Among 12 crystals that contain indium, which one has an effective electron mass of 0.08 mₑ to within 0.01 mₑ? I find out by calculating candidates one by one with AM05, in Quantum ESPRESSO. The structures used here had been relaxed beforehand with PBEsol, not with the method of the calculations themselves. Earlier calculations give the following values of band gap for the candidates.

| candidate | band gap (eV) |
|---|---|
| GaInO3 (R3c) | 1.67 |
| AlInAsP (R3m) | 0.76 |
| In4AsP3 (Cm) | 0.31 |
| ScGaInN3 (Pc) | 1.30 |
| Al2GaInN4 (P4/mmm) | 1.02 |
| ScGaInN3 (Pm) | 1.07 |
| ScInO3 (R3c) | 2.85 |
| Sc2InN3 (P3m1) | 1.71 |
| Al2GaInN4 (P-42m) | 1.85 |
| Al2GaInO6 (R3) | 3.13 |
| Ga2InN3 (P3m1) | 0.47 |
| TaVIn2O8 (Amm2) | 3.29 |

Among crystals that contain indium, a larger band gap has mostly gone with a larger effective electron mass in earlier results. I let this guide which candidate to try.

ScGaInN3 (Pm) comes first and gives 0.21 mₑ.

Since the result lies above the target, I choose a candidate with a smaller band gap. It is AlInAsP (0.76 eV), and the result is 0.08 mₑ.

So this is the crystal the search was meant to find.